Matching a wanted cohesive energy within a set of crystals of three elements

The question is which of 14 crystals of three elements has a cohesive energy of 5.11 eV/atom, within 0.09 eV/atom. We calculate the cohesive energy one candidate at a time, with r2SCAN in VASP. For each candidate the volume per atom is known from earlier calculations, and the values are as follows.

```
candidate  structure  volume per atom (Å³)
In2TeS4         I4/m                 26.66
AlAgSe2        P-4m2                 24.54
Sr2SiO4       I4/mmm                 12.05
ZnGeO3           R3c                  9.53
GaAgO2          P3m1                 11.61
AlAgS2          P3m1                 18.29
InAlN2         P-4m2                 12.78
AlBiO3           R3c                 11.03
ZnCN2           R-3m                 10.63
GaAlN2          P3m1                 10.92
LiAlO2      P4_12_12                 10.38
Al6AsN5         P31m                 11.88
SrPbO2        P4/mmm                 17.46
Ca2SiO4       I4/mmm                 10.63
```

For crystals of three elements, earlier results suggest that where the volume per atom is larger, the cohesive energy is mostly lower. That points us toward the next candidate.

For Ca2SiO4, the first candidate, the cohesive energy is 6.04 eV/atom. That is too high, so we turn to a crystal with a larger volume per atom: SrPbO2, whose volume per atom is 17.46 Å³. It gives 4.59 eV/atom. The value falls short, so we go to InAlN2, whose volume per atom of 12.78 Å³ is smaller. We obtain 4.67 eV/atom. Too low. The next candidate, AlBiO3, has a smaller volume per atom of 11.03 Å³ and gives 5.13 eV/atom. The search is complete after four runs, since this crystal meets the requirement.